**Finding the strain along [100] under uniaxial stress at which ZrS2 (Pca2_1) reaches a target mean nearest-neighbour distance**

At which strain along [100] under uniaxial stress the mean nearest-neighbour distance of ZrS2 (Pca2_1) comes to 2.5308 Å, within 0.0009 Å, is settled here by calculations with PET-OMAD-S in UPET. Within this work, runs are possible at -1.5, -0.75, 0, +0.75 and +1.5 % and at no other settings.

With 0 % as the first setting, the result is 2.5258 Å. It is known that stretching a crystal usually moves its atoms apart. With the present value too low, the next run therefore uses +0.75 %, which yields 2.5302 Å. This is within the tolerance, so the search ends here.